## Which share of Al replaced by B gives Al5InN6 (Cm) the wanted lattice parameter b

At which share of Al replaced by B does the lattice parameter b of Al5InN6 (Cm) reach 2.91 Å, within 0.03 Å? We answer this with MACE-MPA-0 calculations in MACE. Our setup supports runs at 0, 20, 60, 80 and 100 % only.

A first run at 0 % returns 3.18 Å. The first run uses a setting at the end of the available range and gives a value that is too high. Only settings on one side remain, so the next run uses 60 %, which gives 2.90 Å. With the result inside the tolerance around the target of 2.91 Å, the search finishes after two runs. Between the runs, exactly 2.91 Å corresponds to about 57.9 % by interpolation.